**A target minimum direct gap among films that contain mercury**

The goal is to find, among 15 films that contain mercury, a crystal whose minimum direct gap is 0.55 eV to within 0.07 eV. The minimum direct gap was computed with r2SCAN in VASP 6.6.1, candidate by candidate.

These are the mean nearest-neighbour distance values from earlier calculations, one per candidate:

```
candidate         crystal structure    film  mean nearest-neighbour distance (Å)
ZnHgSeS(11-20)                  R3m   4.0 Å                               2.3552
HgPbS2(11-20)                   R3m   8.2 Å                               2.5543
HgS(110)                zinc blende  12.5 Å                               2.4955
Zn2HgTe3(11-20)                P3m1   8.8 Å                               2.6375
MgHg2Te2S(11-20)               P3m1   4.5 Å                               2.5786
Zn4HgTe5(11-20)                 R3m   6.5 Å                               2.6216
ZnHgTeS(11-20)                 P3m1   4.3 Å                               2.3826
MgHgSe2(11-20)                  R3m   4.3 Å                               2.5260
ZnHgSe2(11-20)                  R3m   6.2 Å                               2.4647
Cd4HgS5(11-20)                  R3m   4.1 Å                               2.4647
HgTe(110)               zinc blende  13.8 Å                               2.7793
MgBeHgS3(11-20)                P3m1   5.8 Å                               2.2347
CdHgSeS(11-20)                  R3m   6.4 Å                               2.5332
Zn5HgTe6(010)                    Cm  13.0 Å                               2.6301
ZnHgS2(11-20)                   R3m   5.9 Å                               2.3275
```

Earlier results for films that contain mercury show that a larger mean nearest-neighbour distance mostly goes with a smaller minimum direct gap, so that's a useful guide for picking the next candidate.

Starting with HgS(110), the calculated minimum direct gap is 0.71 eV. That's too high, so next is a crystal with a larger mean nearest-neighbour distance: MgHgSe2(11-20), at 2.5260 Å. It gives 2.32 eV. MgHgSe2(11-20) went in the opposite direction to what the mean nearest-neighbour distance suggested, so the mean nearest-neighbour distance is only a rough guide. Since the result is above the target, I picked a crystal with a larger mean nearest-neighbour distance, HgTe(110) with 2.7793 Å, and got 0.59 eV. This one meets the target of 0.55 eV, so the search ends here after three runs.